The question was which biaxial strain in the (001) plane gave GeO2 (rutile) a maximum zone-centre phonon frequency without LO shift of 877 cm⁻¹, within 5 cm⁻¹. It was answered with calculations using PBEsol in Quantum ESPRESSO 7.5. The workflow allowed runs at -3.6, -2.4, -1.2 and 0 % and at no other settings.

A first calculation was made at 0 %. The result was 817 cm⁻¹.

A value that was too low came from the first run, which had used the setting at the end of the range. The search therefore continued with -2.4 % on the only side left, and this run gave 863 cm⁻¹.

The last two runs, joined by a straight line, pointed to about -3.1 %. At -3.6 %, the closest available setting, the result was 888 cm⁻¹.

Between the neighbouring settings -3.6 % and -2.4 % the result crossed the target of 877 cm⁻¹, but neither setting gave a value within the tolerance, so no setting was found. The closest was -3.6 % at 888 cm⁻¹. On a straight line between the two results, the target was reached at about -3.1 %.